Among 13 crystals of four elements, a crystal with an effective electron mass of 0.28 mₑ, within 0.02 mₑ, was sought by calculating the effective electron mass of one candidate after another with r2SCAN in VASP. The table below lists the candidates together with their band gap, taken from earlier calculations.

```
candidate            band gap (eV)
Si2GeSnO8 (Imm2)              3.48
Y4HfGe3O14 (R-3m)             4.01
CdHClO (P6_3mc)               3.09
MgPb2Se2S (P3m1)              0.65
ScAlCu2O4 (C2/m)              2.29
CaZn2CdO4 (P3m1)              1.19
Zr2SnPbO6 (Pmm2)              1.89
HfGeSO2 (P4/mmm)              0.80
Ba3ZrTi2O9 (Cmm2)             2.60
KHf2BiO6 (P4/mmm)             2.67
Al4GaSb2As3 (I-4m2)           1.05
CuSiPS (R3m)                  0.36
LaYSc2O6 (P-3m1)              3.70
```

Earlier results for crystals of four elements show that those with a larger band gap mostly have a larger effective electron mass, and this trend guided the choice.

1. A calculation for Si2GeSnO8, the first candidate, yields 0.33 mₑ.
2. The result lies above the target, and the search moves to a smaller band gap. For CdHClO (3.09 eV) the calculation yields 0.33 mₑ.
3. Too high a value calls for a smaller band gap, so KHf2BiO6, with 2.67 eV, follows and gives 0.47 mₑ.
4. For KHf2BiO6, the value went in the opposite direction to that expected, so the band gap alone does not determine the outcome. Since the value exceeds the target, the next candidate is CaZn2CdO4, whose band gap is smaller at 1.19 eV. Its result is 0.28 mₑ.

The calculation for CaZn2CdO4 yields 0.28 mₑ, in agreement with the target of 0.28 mₑ.